**Which share of Y replaced by In gives YCuO2 (R-3m) the wanted density**

Here is how I found the share of Y replaced by In at which YCuO2 (R-3m) has a density of 5.813 g/cm³, to within 0.070 g/cm³. All runs were done with SevenNet-0+D3(BJ) in SevenNet 0.13.0. The settings open to us are 0, 33.3, 66.7 and 100 %, and no other values can be run.

At 33.3 %, the first calculation came out at 5.375 g/cm³. This was below the target, but with only one run I could not tell which direction to take, so I tried 0 % next and got 4.970 g/cm³. The last two runs, joined by a straight line, point to about 69 %. I ran the nearest setting available, 66.7 %, which came out at 5.820 g/cm³. Since this lies within the tolerance, the search was complete after three runs.